The task is to find, among 10 point defects in crystals that contain sulfur, one with a change in volume per atom of 2.37 % within 0.20 %. Candidates are calculated one by one with PBE+D3(BJ) in GPAW.

The table gives the distance to the site's neighbours of the candidates, known from earlier calculations.

| candidate | crystal structure | defect | mean distance to neighbours (Å) |
|---|---|---|---|
| BiSBr | Pnma | Pb-doped, cell of 24 atoms | 2.900 |
| Ga4Se3S | P3m1 | 6.25% Pb | 2.752 |
| Pt2TeSe2S | Pm | 25% Bi | 2.745 |
| Mo4TeSeS6 | P3m1 | Cl-doped, cell of 36 atoms | 2.512 |
| WMoSe2S2 | P3m1 | Ti-doped, cell of 24 atoms | 2.459 |
| WMo3S8 | P-6m2 | 4.17% Br | 2.632 |
| In4TeSe2S | P3m1 | N-doped, cell of 32 atoms | 2.165 |
| WMoTe2S2 | P3m1 | 25% P | 2.409 |
| Hf2TeSe2S | P3m1 | Cl-doped, +1.2% biaxial strain in the (0001) plane, cell of 24 atoms | 2.698 |
| CuBiSCl2 | Cmcm | 25% Br | 2.915 |

The search is guided by a trend seen in earlier results for point defects in crystals that contain sulfur: where the distance to the site's neighbours is larger, the change in volume per atom is mostly larger as well.

The first candidate is Ti-doped WMoSe2S2, with a change in volume per atom of 0.23 %. To raise the result, a crystal with a larger distance to the site's neighbours is taken: Cl-doped Hf2TeSe2S (2.698 Å). Its result is 0.23 %. Since the value lies below the target, CuBiSCl2 with 25% Br is chosen next for its larger distance to the site's neighbours of 2.915 Å. It yields 5.32 %. A straight line through the two latest results gives about 2.789 Å for the distance to the site's neighbours. The nearest candidate left, Ga4Se3S with 6.25% Pb at 2.752 Å, gives 2.30 %. This is the crystal that was looked for, and the search stops here.